# A target electronic permittivity among crystals of space group Pmm2

PBEsol calculations in the unnamed plane-wave code are run on 14 crystals of space group Pmm2, one at a time, until one shows an electronic permittivity of 4.7 within 0.1. The table lists the minimum direct gap of each candidate, taken from earlier calculations.

| candidate | minimum direct gap (eV) |
|---|---|
| ZrTi2Pb3O9 | 2.29 |
| SrTi2PbO6 | 2.22 |
| BaZr2GeO6 | 3.35 |
| BaSrZr2O6 | 3.49 |
| MgCdSeS | 1.58 |
| MgTi2PbO6 | 2.85 |
| ZrHf2Pb3O9 | 2.60 |
| Al2GaInN4 | 1.73 |
| CaTi2PbO6 | 2.71 |
| MgZn5Se6 | 1.39 |
| ZrSn2Pb3O9 | 2.09 |
| Sr3ZrSn2O9 | 2.27 |
| MgZn5S6 | 2.21 |
| BaZr2SnO6 | 2.93 |

In earlier results on crystals of space group Pmm2, the electronic permittivity was mostly lower for those with a larger minimum direct gap. This trend guides the choice.

BaZr2SnO6 is calculated first and gives 5.4.

The last result is above the target, so BaSrZr2O6 follows, whose minimum direct gap of 3.49 eV is larger. It yields 4.8.

This crystal is the match, and the search concludes.